### Searching among films with (110) faces that contain chlorine for a given band gap

The question was which of 9 films with (110) faces that contain chlorine would reach a band gap of 4.258 eV, to within 0.100 eV. To answer it, the band gap was calculated for one candidate after another with PBE, using Quantum ESPRESSO. From earlier calculations, the mean nearest-neighbour distance of every candidate was already known. These values are listed below.

```
candidate,crystal structure,film,mean nearest-neighbour distance (Å)
KCl(110),CsCl type,8.1 Å,3.282
Cs3K2Cl5(110),P4/mmm,5.7 Å,3.316
BaCl2(110),fluorite,12.9 Å,3.131
CsKSnCl6(110),F-43m,11.2 Å,2.700
GeSnCl(110),–,"9 Å, H-capped, Cl at the surface",2.409
Rb2BrCl(110),P4/mmm,14.5 Å,3.467
CsTlICl(110),P4mm,14.1 Å,3.198
CsCl(110),rock salt,17.5 Å,3.459
AgCl(110),rock salt,11.9 Å,2.703
```

Among films with (110) faces that contain chlorine, a larger mean nearest-neighbour distance had mostly come with a larger band gap in earlier results, so this trend was followed when picking candidates. For the first candidate, KCl(110), the band gap was 4.132 eV. To bring the value up, a candidate with a larger mean nearest-neighbour distance was needed. The choice was Cs3K2Cl5(110), at 3.316 Å, and its result was 4.228 eV. This was the crystal that was being looked for, so the search ended.